At which biaxial strain in the (010) plane does the volume per atom of W4Si5Ge3 (Cm) come to 14.55 Å³, within 0.04 Å³? We answer this with calculations using PET-MAD-S 1.6 in UPET 0.3.1. Only the settings 0, +1.2, +2.4 and +3.6 % were available for the calculations.

Starting with +3.6 %, we get 14.84 Å³. The value so far is too high. Since stretching a crystal usually gives it more volume, the next setting should lie on the side that corrects this, so we try +2.4 %, which gives 14.55 Å³. With this result inside the tolerance, we can stop the search.